A crystal with the wanted minimum optical phonon frequency among crystals of space group R3m

Goal: find which of 10 crystals of space group R3m has a minimum optical phonon frequency of 36 cm⁻¹, within 4 cm⁻¹. We calculate the minimum optical phonon frequency one candidate at a time with PBEsol in the unnamed code.

The table lists the volume per atom of every candidate, taken from earlier calculations.

| candidate | volume per atom (Å³) |
|---|---|
| Al2Ga3As5 | 22.733 |
| GaIn3P4 | 24.063 |
| Ti3CN | 11.327 |
| ZrTiVC2 | 12.231 |
| GaIn3N4 | 14.458 |
| AlInP2 | 22.805 |
| GaIn3As4 | 26.817 |
| InN | 15.490 |
| AlGaSbAs | 25.655 |
| Al5Sb4As | 27.876 |

Among crystals of space group R3m, a larger volume per atom mostly goes with a lower minimum optical phonon frequency, according to earlier results. The search uses this to pick candidates.

Starting candidate AlInP2. Result: 75 cm⁻¹.

We need a lower value and turn to Al5Sb4As, with a larger volume per atom of 27.876 Å³. It returns 37 cm⁻¹.

Al5Sb4As meets the target with 37 cm⁻¹. The search ends after two runs.